The biaxial strain in the (100) plane at which ZrTiO4 (P2_1/m) attains a chosen in-plane stress

The aim here is to find the biaxial strain in the (100) plane at which ZrTiO4 (P2_1/m) has an in-plane stress of 3.7 GPa to within 0.4 GPa. We address this with SevenNet-l3i5 in SevenNet 0.13.0. Runs are available at -1.5, -0.75, +0.75 and +1.5 % and at no other settings.

At -1.5 %, the starting point, the result is -4.5 GPa. The value so far is too low. Since more stretching needs more tensile stress, the next run moved to +0.75 %, which gave 2.0 GPa. A straight line through the last two runs reaches the target at about +1.34 %. The nearest available setting is +1.5 %, which gives 3.8 GPa. This meets the target of 3.7 GPa within the tolerance, which concludes the search.

We list the complete sequence of runs below, from first to last.

```
strain (%),in-plane stress (GPa)
-1.5,-4.5
0.75,2.0
1.5,3.8
```